**Al2GaN3 (P-3m1): setting the volume per atom by biaxial strain in the (10-10) plane**

We look for the biaxial strain in the (10-10) plane that gives Al2GaN3 (P-3m1) a volume per atom of 8.803 Å³, to within 0.030 Å³. Each run is an LDA calculation in CP2K. Only a limited set of settings is available. It consists of 0, +1.2, +2.4 and +3.6 %.

The first run, at 0 %, gives 8.457 Å³. Here the result is too low. It is known that stretching a crystal usually gives it more volume. Following this, we try +2.4 %. It yields 8.788 Å³. That is close enough to 8.803 Å³. The search stops after two runs.